Finding the biaxial strain in the (0001) plane at which Ga4In4Se7S (P3m1) reaches a target effective hole mass

The task is to find the biaxial strain in the (0001) plane at which Ga4In4Se7S (P3m1) has an effective hole mass of 0.373 mₑ, to within 0.010 mₑ. Each run uses PBE+D3(BJ) in GPAW. Runs can only be done at -1.5, -0.75, 0 and +0.75 %. Nothing in between is available.

At 0 %, the first calculation yields 0.214 mₑ.

With the value too low and no trend from one run, the next calculation at +0.75 % gives 0.171 mₑ.

The last step went the wrong way, so the next run is at -1.5 %, on the other side. It gives 0.372 mₑ.

That is close enough to the target of 0.373 mₑ, so the search stops here after three runs.